To find, among 14 crystals that contain oxygen, the one with a density of 7.32 g/cm³, within 0.20 g/cm³, I calculated the candidates one by one using PBE in Quantum ESPRESSO. I started from the known mean atomic mass of each candidate, listed in the table below.

| candidate | mean atomic mass (u) |
|---|---|
| AlGa2In3Cu6O12 (P-31m) | 45 |
| ZrTi2Pb3O9 (Cmm2) | 64 |
| Si3GeO8 (P3m1) | 24 |
| ScAlGa2O6 (P-6m2) | 31 |
| HfTiO4 (P-42_1m) | 48 |
| AlAsO4 (I-4) | 28 |
| In6IrSi2O8 (Fm-3m) | 63 |
| BaSnO3 (P6_3/mmc) | 61 |
| NbMnO4 (I-4m2) | 35 |
| Ba2CaMoO6 (Fm-3m) | 51 |
| WO2 (rutile) | 72 |
| VO (I4/mmm) | 33 |
| Ba2ZnMoO6 (Fm-3m) | 53 |
| MgO2 (R-3m) | 19 |

In earlier results for crystals that contain oxygen, the ones with a higher mean atomic mass mostly have a higher density too, so I picked candidates with that in mind.

1. The search began with NbMnO4, at 4.74 g/cm³.
2. Being too low, the result pointed to a crystal with a higher mean atomic mass. That was Ba2ZnMoO6, at 53 u, with a result of 6.42 g/cm³.
3. A straight line through the last two results puts the target at a mean atomic mass of about 63 u. Of the crystals left, In6IrSi2O8 comes nearest, at 63 u, and it gave 6.78 g/cm³.
4. This was too low, which called for a higher mean atomic mass. I chose ZrTi2Pb3O9 at 64 u, and the result was 7.39 g/cm³.

This is therefore the crystal the search was meant to find, reached after four runs.